**Selecting from crystals of space group P6/mmm by their densities of states near the Fermi level**

This section searches 11 crystals of space group P6/mmm for a crystal with a density of states near the Fermi level of 0.115 states/eV per atom, to within 0.020 states/eV per atom. Each candidate in turn is calculated in the unnamed code with r2SCAN+SOC. Already available for all candidates is the mean atomic mass, listed in the following table.

| candidate | mean atomic mass (u) |
|---|---|
| LaRu2 | 114 |
| BaSi2 | 64 |
| Ta4Al3 | 115 |
| MoB2 | 39 |
| AgC6 | 26 |
| ZrC2 | 38 |
| In2Ni3Sb | 88 |
| LaTiAl4 | 49 |
| YGa2 | 76 |
| Ti4Al3 | 39 |
| LaCu2 | 89 |

Among crystals of space group P6/mmm, a higher mean atomic mass has mostly gone together with a higher density of states near the Fermi level in earlier results, and the search makes use of this.

A first calculation, for ZrC2, yields a density of states near the Fermi level of 0.292 states/eV per atom. With the last value too high, AgC6 is taken next, as its mean atomic mass (26 u) is lower. The calculation yields 0.119 states/eV per atom. With this result inside the tolerance, the search among the crystals stops here.